**Screening crystals that contain vanadium for a given longitudinal speed of sound**

Target: a longitudinal speed of sound of 8.1 km/s, within 0.1 km/s. Candidates: 15 crystals that contain vanadium. Each is calculated in turn with PET-OMat-S in UPET. The mean atomic mass of each candidate is already known:

```
candidate     structure  mean atomic mass (u)
HfV2WO8              P2                  49.4
TaVC2              Imm2                  64.0
Hf2VMn4W           R-3m                 101.4
V2SeS             P-6m2                  53.2
TiNbVN3            P3m1                  39.0
NbVN               P3m1                  52.6
TiTaV2C4           C2/m                  47.3
V2Si3Ge              C2                  43.1
TiVWC2              R3m                  61.3
VCoSi             P-62m                  46.0
VRuSb      half-Heusler                  91.3
ZrVN2             P-6m2                  42.5
CsYV2O6          P4/mmm                  42.0
VW2N3             P-6m2                  76.8
VMn           CsCl type                  52.9
```

For crystals that contain vanadium, earlier results indicate that the longitudinal speed of sound is mostly lower where the mean atomic mass is higher. The search uses this to decide which candidate to try.

ZrVN2 is calculated first. It gives 7.7 km/s. This is too low. The next candidate is TiNbVN3, whose mean atomic mass is lower, at 39.0 u. It gives 8.1 km/s. That matches 8.1 km/s. Search done after two runs.